Calculations with optB88-vdW in SIESTA are used to find out at which share of Se replaced by S the density of BeSe (zinc blende) equals 3.8 g/cm³, within 0.1 g/cm³. Only the following settings are available for runs: 0, 25, 50, 75 and 100 %.

We begin at 50 % and obtain 3.4 g/cm³. The value is below the target. With only one run we do not yet know the direction, so we try 25 % and obtain 3.8 g/cm³. Since this is within the tolerance, the search is finished after two runs.